Target: a density of 5.86 g/cm³ (tolerance 0.03 g/cm³) for Al3Tl3SbAs2P3 (P31m), adjusted through the pressure. Method: PBEsol, GPAW. The computed settings are restricted to 0, 2, 4 and 8 GPa.

Starting at 0 GPa, the calculation gives 5.68 g/cm³. Because pressure raises the density and the present value is too low, setting 4 GPa was taken next. It gave 6.02 g/cm³. A straight line through the last two runs reaches the target at about 2.1 GPa. The nearest available setting is 2 GPa, which gives 5.86 g/cm³. With this result inside the tolerance, the search is complete. It required three runs.